# Dependence of the mean nearest-neighbour distance of ZrHfGeN (R3m) on strain along [0001] under uniaxial stress

Calculations with PET-OMat-S in UPET 0.3.1 are used to determine the strain along [0001] under uniaxial stress at which ZrHfGeN (R3m) has a mean nearest-neighbour distance of 2.394 Å, within 0.001 Å. Runs can be carried out at -3, -1.5, 0, +1.5 and +3 %, and at no other settings.

For the first run, at 0 %, the value obtained is 2.401 Å. As the result is too high and stretching a crystal usually moves its atoms apart, the search moves to −3 %. That run gives 2.394 Å. With this value inside the tolerance, no further runs are needed.